**A target work function among films with (111) faces**

We look for a crystal among 11 films with (111) faces whose work function is 4.583 eV, to within 0.050 eV. Candidates are calculated one by one with PBE in VASP 6.6.1.

We already have the mean nearest-neighbour distance of every candidate from earlier calculations. These values are:

```
candidate       crystal structure                     film  mean nearest-neighbour distance (Å)
Al3Ag(111)             Cu3Au type                   14.1 Å                                 2.86
Be2B(111)            antifluorite                   10.6 Å                                 1.95
LaBi3(111)             Cu3Au type                   11.6 Å                                 3.37
CsK3(111)                       –  12 Å, Cs at the surface                                 4.54
NiAg3(111)             Cu3Au type                    6.9 Å                                 2.76
Fe2Co3Ni3(111)                  –   8 Å, Co at the surface                                 2.45
Nb2Zn3Ag3(111)                  –   9 Å, Ag at the surface                                 2.72
Al3Sb2(111)                     –  12 Å, Sb at the surface                                 2.86
ZnAl3(111)             Cu3Au type                   11.6 Å                                 2.84
InNi3(111)             Cu3Au type                    4.3 Å                                 2.49
Nb2Zn3Ir3(111)                  –   9 Å, Ir at the surface                                 2.66
```

For films with (111) faces, earlier results suggest that a larger mean nearest-neighbour distance usually comes with a smaller work function, and the search follows this. First we calculate Nb2Zn3Ag3(111), which gives 4.476 eV. The value lies below the target. The next candidate, InNi3(111), has a smaller mean nearest-neighbour distance of 2.49 Å and yields 4.550 eV. This is the crystal we were looking for, and the search ends here.